## Biaxial strain in the (001) plane as a handle on the density of states near the Fermi level of Ti3Al8Mo (Imm2)

For Ti3Al8Mo (Imm2), the task is to tune the biaxial strain in the (001) plane until the density of states near the Fermi level is 0.524 states/eV per atom to within 0.004 states/eV per atom. The calculations were done with r2SCAN in VASP 6.6.1. The calculations can only be done at -3, -1.5, 0, +1.5 and +3 %. Any answer has to come from that set.

The first setting tried is +1.5 %, which gives 0.534 states/eV per atom. That's too high, and from one run there's no telling which way to go, so the second run is at -1.5 %. It gives 0.490 states/eV per atom. Between -1.5 % and +1.5 % the value crosses the target, so 0 % is next. It comes out at 0.515 states/eV per atom. So the search ends without a match. The results for 0 % and +1.5 % bracket 0.524 states/eV per atom, but both are outside the tolerance. The nearest is 0 % at 0.515 states/eV per atom, and a linear interpolation suggests the target would be reached at about +0.7 %.